Data on InAs (zinc blende): thickness of a film with (110) faces and the resulting ionisation energy

Runs with LDA in VASP 6.6.1 are used to find the thickness of a film with (110) faces at which InAs (zinc blende) has an ionisation energy of 5.042 eV, to within 0.010 eV. Calculations are available only at the following settings: 4.3, 6.4, 8.5 and 10.7 Å.

A first calculation at 6.4 Å gives 5.089 eV. That exceeds the target, but one point alone does not indicate which way to go. A second run at 8.5 Å gives 5.084 eV. This is closer, but not yet close enough, so 10.7 Å is tried next, further in the same direction. It gives 5.037 eV. This value is acceptable, being within the tolerance, and the search concludes with three runs in all.